**Identification of a crystal of prescribed minimum direct gap among crystals of space group C2/m**

Calculations with PBE in Quantum ESPRESSO were performed for one candidate at a time, in order to identify among 13 crystals of space group C2/m one whose minimum direct gap is 4.8 eV, within 0.2 eV.

For each candidate, the mean nearest-neighbour distance is known from previous calculations and is shown in the table below.

```json
[
  {"candidate": "Cu7AuO4", "mean nearest-neighbour distance (Å)": 1.8779},
  {"candidate": "Ge2N2O", "mean nearest-neighbour distance (Å)": 1.8587},
  {"candidate": "YSc2In2N5", "mean nearest-neighbour distance (Å)": 2.2832},
  {"candidate": "Y2ScInN4", "mean nearest-neighbour distance (Å)": 2.3429},
  {"candidate": "Mg4ZnS5", "mean nearest-neighbour distance (Å)": 2.5877},
  {"candidate": "Cd2As2O7", "mean nearest-neighbour distance (Å)": 1.8219},
  {"candidate": "Lu2Si2O7", "mean nearest-neighbour distance (Å)": 1.7392},
  {"candidate": "YAlSi2O7", "mean nearest-neighbour distance (Å)": 1.7100},
  {"candidate": "ZrHfO4", "mean nearest-neighbour distance (Å)": 2.0771},
  {"candidate": "NaAg4I5", "mean nearest-neighbour distance (Å)": 3.0695},
  {"candidate": "ZnSiO3", "mean nearest-neighbour distance (Å)": 1.7754},
  {"candidate": "Sc2Al2InN5", "mean nearest-neighbour distance (Å)": 2.1336},
  {"candidate": "Hf3SnO8", "mean nearest-neighbour distance (Å)": 2.0921}
]
```

In the search, use was made of the tendency, seen in earlier results for crystals of space group C2/m, of a larger mean nearest-neighbour distance to go mostly with a smaller minimum direct gap.

The search was begun with YSc2In2N5, for which 1.5 eV was obtained. Too low a result led to the choice of a crystal with a smaller mean nearest-neighbour distance, namely YAlSi2O7 (1.7100 Å), which yielded 4.9 eV. The result matches the target of 4.8 eV, and the search among the crystals was ended.